The task is to find which of 12 crystals that contain antimony has a mean nearest-neighbour distance of 2.6941 Å, within 0.0400 Å. The mean nearest-neighbour distance is calculated for one candidate at a time, with PET-OMAD-S in UPET.

Each candidate's mean atomic mass is given in the following table.

| candidate | mean atomic mass (u) |
|---|---|
| VRh6Sb (P4/mmm) | 99 |
| Al4In2Sb5N (P3m1) | 80 |
| Zn3Sb (Cu3Au type) | 79 |
| GaIn4Sb3As2 (R3m) | 104 |
| Ta3NbRu4Sb4 (P-43m) | 127 |
| Mg3Sb2As4 (P-43m) | 68 |
| B12Bi2SbAs3P6 (Pm) | 45 |
| Al2In2SbP3 (Amm2) | 62 |
| Ga4Sb3As (I-42m) | 90 |
| AlB5Sb2N4 (Cm) | 32 |
| InSbTe2 (R-3m) | 123 |
| Al4SbAs3 (Pmm2) | 57 |

Earlier results for crystals that contain antimony show a trend. Those with a higher mean atomic mass mostly have a larger mean nearest-neighbour distance. This guides the choice. The rule applies only to crystals that contain antimony.

The first candidate is AlB5Sb2N4. Its mean nearest-neighbour distance comes out at 1.6285 Å. The value falls short. A higher mean atomic mass should help. GaIn4Sb3As2 has 104 u and gives 2.6755 Å. The match is found. The search ends here, after two runs.